I wanted to find which of 13 crystals that contain nickel has a density of 4.86 g/cm³, within 0.30 g/cm³, calculating the density for one candidate at a time with PET-OMat-S in UPET. Known mean atomic mass of the candidates:

\begin{tabular}{lr}
\hline
candidate & mean atomic mass (u) \\
\hline
Li3FeNi3O8 (R-3m) & 25.38 \\
NiPtRu2 (P3m1) & 113.98 \\
Fe2Ni3Pd2Ir (Pmm2) & 86.60 \\
Fe4Co2NiPt (C2/m) & 74.38 \\
Ni4CuAgSb2 (P4/mmm) & 81.21 \\
Fe5Ni3Pt2 (R-3m) & 84.55 \\
Al4CoNiPt2 (P4/mmm) & 76.96 \\
NiIr2Si6 (P-3m1) & 67.96 \\
GdCoNi4 (Cmmm) & 75.16 \\
Ni8Si5Ge3 (Cm) & 51.74 \\
CoNi2Cu3 (Cm) & 61.16 \\
Mn2FeCoNi12 (Pmmm) & 58.06 \\
Co3Ni2Ru (Pmmm) & 65.88 \\
\hline
\end{tabular}

For crystals that contain nickel, earlier results show that a higher mean atomic mass mostly goes with a higher density, and I choose the next candidate on that basis. My first calculation was for Ni4CuAgSb2. It gave 9.53 g/cm³. The result is above the target. Next came Ni8Si5Ge3, with a lower mean atomic mass of 51.74 u, which gave 6.77 g/cm³. The two latest results, joined by a straight line, point to a mean atomic mass of roughly 31.35 u. I chose Li3FeNi3O8, whose mean atomic mass of 25.38 u is closest, and got 4.43 g/cm³. None of the candidates met the target of 4.86 g/cm³. From the search rule and the results of three runs, I expect the wanted crystal to have a mean atomic mass between 25.38 u and 51.74 u. No untried candidate lies in that interval. My closest result is 4.43 g/cm³, for Li3FeNi3O8.